Using PET-MAD-S 1.6 in UPET, we look for the strain along [0001] under uniaxial stress that brings the mean nearest-neighbour distance of Al5C3N (P6_3/mmc) to 1.947 Å, with a tolerance of 0.001 Å. The available settings are limited to -2, -1, 0, +1 and +2 %.

Starting at +1 %, the result is 1.960 Å. Our current value is too high, and stretching a crystal usually moves its atoms apart. The search therefore moves to 0 %, which gives 1.956 Å. A straight line through the last two runs reaches the target at about −2.2 %. The nearest setting available is −2 %, which gives 1.947 Å. This run hits the target. At −2 % the value is 1.947 Å, and we needed three runs to get there.